Which of 12 crystals of space group P-6m2 that contain manganese has a formation energy of 0.21 eV/atom, within 0.02 eV/atom? The formation energy is determined for one candidate at a time with GPAW using PBE.

Earlier calculations provide the volume per atom for every candidate, as summarised below.

| candidate | volume per atom (Å³) |
|---|---|
| MnAl9CdMo | 16.554 |
| Mn4SbAs3 | 17.013 |
| CaMg4Mn | 24.483 |
| Mn2BiCl | 23.721 |
| Mn4AsP3 | 13.699 |
| MnCoRh6 | 13.688 |
| Mn4Sb3As | 19.201 |
| Ti3Mn3Sn2 | 16.031 |
| Na2MnZnO4 | 13.191 |
| Mn2PI | 20.038 |
| Zr3Mn3Sn2 | 19.238 |
| Mn2BiSb | 21.680 |

Among crystals of space group P-6m2 that contain manganese, earlier results indicate that a larger volume per atom mostly goes together with a higher formation energy, which served as a guide in selecting the next candidate.

Beginning with Zr3Mn3Sn2, one obtains a formation energy of -0.01 eV/atom. Because the last value is too low, Mn2BiSb is chosen next for its larger volume per atom of 21.680 Å³, yielding 0.11 eV/atom. On a linear estimate from the two latest results, the target corresponds to a volume per atom of roughly 23.715 Å³, so Mn2BiCl (23.721 Å³), the closest of those left, is calculated next and yields 0.16 eV/atom. The value lies below the target, which points to a candidate whose volume per atom is larger. For CaMg4Mn, with 24.483 Å³, the result is 0.22 eV/atom. The crystal thus satisfies the requirement, and the search concluded after four runs.